Finding the biaxial strain in the (001) plane that gives In3SbAsP (Pm) a chosen density

At which biaxial strain in the (001) plane does the density of In3SbAsP (Pm) reach 5.504 g/cm³, within 0.020 g/cm³? This section answers the question with r2SCAN calculations in VASP. Calculations are available at -2, -1, 0, +1 and +2 % and at no other settings.

At -1 %, the first run gives a value of 5.415 g/cm³.

We know that stretching a crystal usually lowers its density. With the current value too low, this points to -2 % as the next setting, which gives 5.493 g/cm³. This meets the tolerance, and the search finishes.